# Strain along [110] under uniaxial stress required for a given product of resistivity and mean free path of Pt (fcc)

Target: product of resistivity and mean free path of Pt (fcc) equal to 3.68 ×10⁻¹⁶ Ω m² ± 0.01 ×10⁻¹⁶ Ω m², varying the strain along [110] under uniaxial stress. Method: r2SCAN, run in the unnamed plane-wave code. Runs can be performed at 0, +1.5, +3 and +4.5 %, and at no other setting.

The search begins at 0 %, where the value obtained is 3.59 ×10⁻¹⁶ Ω m².

With +3 %, the next run gives 3.73 ×10⁻¹⁶ Ω m². This setting was chosen because the first run, made at the outermost available setting, gave a value below the target, which leaves settings on one side only.

A straight line through the two most recent runs puts the target at roughly +1.9 %. The next run uses +1.5 %, the closest possible setting, and yields 3.68 ×10⁻¹⁶ Ω m².

The deviation from 3.68 ×10⁻¹⁶ Ω m² is within the tolerance. The search is complete after three runs.

A complete record of the runs, in the order carried out, is given below.

```
strain (%)  resistivity × mean free path (×10⁻¹⁶ Ω m²)
0                                                 3.59
3                                                 3.73
1.5                                               3.68
```